# Adjusting the pressure to give TaNbAl6 (C2/m) a chosen density

The question here is at which pressure the density of TaNbAl6 (C2/m) reaches 5.953 g/cm³, within 0.020 g/cm³. Calculations with PBEsol in VASP answer it. Keep in mind that we can only run the calculations at 0, 2, 4 and 8 GPa, so the answer has to be one of those settings.

A first run at 0 GPa gives 5.790 g/cm³. The current result is too low, and pressure raises the density. Putting those two together, the next setting to try was 2 GPa. It gave 5.873 g/cm³.

A straight line through the last two runs reaches the target at about 3.9 GPa. The nearest setting available is 4 GPa, which gives 5.953 g/cm³. This result is within the tolerance, which ends the search.

So you can follow the steps, I have put all the runs in a table in the order they were made.

```
pressure (GPa),density (g/cm³)
0,5.790
2,5.873
4,5.953
```